This search looks for the biaxial strain in the (110) plane at which the band gap of SrTiO3 (cubic perovskite) comes to 1.682 eV, within 0.010 eV, using PBEsol in Quantum ESPRESSO 7.5. The search is limited to the settings 0, +0.8, +1.6 and +2.4 %.

The search begins at +1.6 %, with a result of 1.725 eV. Too high, and with only one run the right direction is unclear, so we probe 0 %, which returns 1.846 eV. A straight line through the two latest results meets the target near +2.17 %, so the next run uses +2.4 % and returns 1.658 eV. Between +1.6 % and +2.4 % there is no further setting, and the target of 1.682 eV sits between their results. Neither is within the tolerance. The search reports +2.4 % as the closest, at 1.658 eV, and estimates by a straight line that the target lies near +2.11 %.